Among 11 crystals of space group I-4 that contain phosphorus, which one has a minimum optical phonon frequency close to 134.57 cm⁻¹? We accept anything within 3.00 cm⁻¹. Each run is a PET-OMat-S+D3(BJ) calculation in UPET 0.3.1.

One thing is known in advance: the mean atomic mass. This table gives it for each candidate.

| candidate | mean atomic mass (u) |
|---|---|
| MgCdPb2P4 | 84.38 |
| Ga5AsP4 | 54.74 |
| LaPS4 | 49.69 |
| Al5AsP4 | 33.37 |
| Al5As4P | 46.56 |
| YPS4 | 41.35 |
| ZnAgPS4 | 47.49 |
| CsZnPS4 | 51.07 |
| MgCdGe2P4 | 50.73 |
| MgCdSn2P4 | 62.25 |
| In5AsP4 | 77.29 |

For crystals of space group I-4 that contain phosphorus, a higher mean atomic mass mostly goes with a lower minimum optical phonon frequency. That is what earlier results show. So it guides which candidate we pick. The first candidate is LaPS4. Its minimum optical phonon frequency comes out at 49.32 cm⁻¹. That is too low. So we want a crystal whose mean atomic mass is lower. We take YPS4, with a mean atomic mass of 41.35 u. It gives 82.87 cm⁻¹. We fell short. So we pick Al5AsP4, which has a lower mean atomic mass of 33.37 u. The result is 133.65 cm⁻¹. This meets 134.57 cm⁻¹ within the tolerance. So the search has found its crystal.